Our question is which of 9 films with (10-10) faces has an electron affinity equal to 4.53 eV, within a tolerance of 0.04 eV. We answer it by calculating one candidate at a time, with PBE+D3(BJ) in VASP. These calculations start from crystal structures that had been relaxed with PBE. The following table gives the band gap for every candidate. These values were obtained in earlier calculations.

| candidate | crystal structure | film | band gap (eV) |
|---|---|---|---|
| MgZnO2(10-10) | R-3m | 3.5 Å | 1.377 |
| AlN(10-10) | wurtzite | 8.1 Å | 2.520 |
| Si5SnC6(10-10) | P31m | 14.3 Å | 1.739 |
| CdS(10-10) | wurtzite | 3.6 Å | 1.973 |
| AlAs(10-10) | wurtzite | 10.5 Å | 1.569 |
| SiC(10-10) | wurtzite | 16.1 Å, H-capped | 2.547 |
| ZnO(10-10) | wurtzite | 5.7 Å | 1.304 |
| GaP(10-10) | wurtzite | 6.7 Å | 1.560 |
| GaN(10-10) | wurtzite | 11.2 Å | 1.456 |

To choose among the candidates, we can draw on earlier results for films with (10-10) faces. In these, crystals with a larger band gap mostly have a smaller electron affinity. For the first run we choose CdS(10-10), and obtain 3.83 eV. The result lies below the target. We therefore turn to GaN(10-10), which has a smaller band gap of 1.456 eV, and obtain 4.22 eV. This is too low, so we next choose a crystal with a smaller band gap: ZnO(10-10), whose band gap is 1.304 eV. It gives 4.53 eV. This crystal therefore meets the target of 4.53 eV, and the search is complete. It took three runs.